# Search over biaxial strain in the (0001) plane for a chosen volume per atom of Sr2NCl (R-3m)

Target for Sr2NCl (R-3m): a volume per atom of 22.521 Å³, within 0.070 Å³. I vary the biaxial strain in the (0001) plane and calculate each setting with LAK in VASP. My calculations are restricted to -4.5, -3, -1.5 and 0 %, so the answer has to come from those runs.

At 0 % the first run gives 23.449 Å³.
The last result is too high, and stretching a crystal usually gives it more volume. I therefore chose −1.5 % as the next setting. Result: 22.968 Å³.
Taking the last two points as a straight line puts the target at roughly −2.9 %, so I go to −3 %, the nearest setting. It gives 22.488 Å³.
That is inside the tolerance, and I need no further runs.

Table of all runs so far, in the order made:

```
strain (%)	volume per atom (Å³)
0	23.449
-1.5	22.968
-3	22.488
```